## Search over pressure for a target density in Al3Cu3Ag2 (C2/m)

The question was at which pressure the density of Al3Cu3Ag2 (C2/m) reaches 7.289 g/cm³, within 0.020 g/cm³. We answered it with PBEsol calculations in VASP 6.6.1. Only the settings 0, 2, 4 and 6 GPa were available for the runs.

The first run, at 0 GPa, gave 7.163 g/cm³. Because pressure raises the density and the last result was too low, the next setting followed directly: 2 GPa. Its run gave 7.277 g/cm³. It lay within the tolerance, and the search stopped there.